The aim was to find the biaxial strain in the (111) plane at which ScRu (CsCl type) attained a maximum zone-centre phonon frequency without LO shift of 225 cm⁻¹ within 1 cm⁻¹. Calculations were performed with PET-OMAD-S in UPET. Only the settings 0, +1, +2 and +3 % were available for the calculations.

A first calculation was performed at 0 % and yielded 215 cm⁻¹.
An extreme setting was used first, and its result was too low. This left settings on one side only. Of these, +2 % was calculated next, with a result of 221 cm⁻¹.
A straight line through the last two runs reached the target at about +3.3 %. The nearest available setting, +3 %, gave 224 cm⁻¹.
This value fell within the tolerance, so the search was concluded after three runs.